For Si7Ge3 (R3m), the biaxial strain in the (010) plane is to be found at which the mean nearest-neighbour distance equals 2.357 Å to within 0.002 Å. The question is answered by calculations with PET-OMAD-S, using UPET 0.3.1. No settings other than -1.6, -0.8, 0, +0.8 and +1.6 % were considered in the calculations.

The first run, at -1.6 %, gives 2.344 Å.

The next run used -0.8 %, which gave 2.356 Å. This setting was chosen on the side indicated by physics, since stretching a crystal usually moves its atoms apart and the preceding value was too low.

The target 2.357 Å is thereby reached within the tolerance, and no further runs were made.